The study seeks the strain along [100] under uniaxial stress at which BaAg2As2 (I4/mmm) has a density of 6.965 g/cm³, within 0.007 g/cm³. We run PET-MAD-S 1.6 in UPET to find it. Runs are available at 0, +1.5, +3 and +4.5 % and at no other setting.

Our first run uses 0 % and returns 7.115 g/cm³.
The value so far is too high. Since stretching a crystal usually lowers its density, the search moves to +3 %, which gives 7.017 g/cm³.
Drawing a straight line through the last two results places the target near +4.6 %. We take +4.5 %, the nearest setting we can use, and obtain 6.967 g/cm³.
This falls inside the tolerance, and no further run is needed.